Of 13 crystals that contain aluminium, which reaches a density of states near the Fermi level of 0.126 states/eV per atom, within 0.020 states/eV per atom? Calculations with vdW-DF3-opt2 in Quantum ESPRESSO 7.5 answer this, one candidate at a time. Earlier calculations give the volume per atom for each candidate, as follows.

| candidate | structure | volume per atom (Å³) |
|---|---|---|
| TaAl3 | I4/mmm | 15.89 |
| Ti3Al2W | P4/mmm | 15.96 |
| TiAlPt2 | P4/mmm | 14.85 |
| AlB2 | P6/mmm | 8.55 |
| Zn2AlCu5 | I4/mmm | 12.29 |
| AlCd2Cu5 | I4/mmm | 13.95 |
| AlPbTe3 | P-31m | 31.72 |
| AlCu5Au2 | I4/mmm | 13.37 |
| Sc3AlO | Pm-3m | 16.51 |
| AlPd | CsCl type | 14.31 |
| AlCu5Hg2 | I4/mmm | 14.21 |
| AlNi | CsCl type | 11.86 |
| Ti2Al | P6_3/mmc | 16.25 |

For crystals that contain aluminium, earlier results link a larger volume per atom to a higher density of states near the Fermi level in most cases. The choice follows this rule.

1. The search starts with AlCd2Cu5, which gives 0.236 states/eV per atom.
2. Too high. Next is a crystal with a smaller volume per atom: AlNi, at 11.86 Å³. It gives 0.407 states/eV per atom.
3. AlNi gives a result further from the target, contrary to the rule of thumb. So more than volume per atom matters. Since the value exceeds the target, AlB2 is chosen next for its smaller volume per atom of 8.55 Å³. Result: 0.126 states/eV per atom.

That is close enough to the target, and this crystal is the one looked for.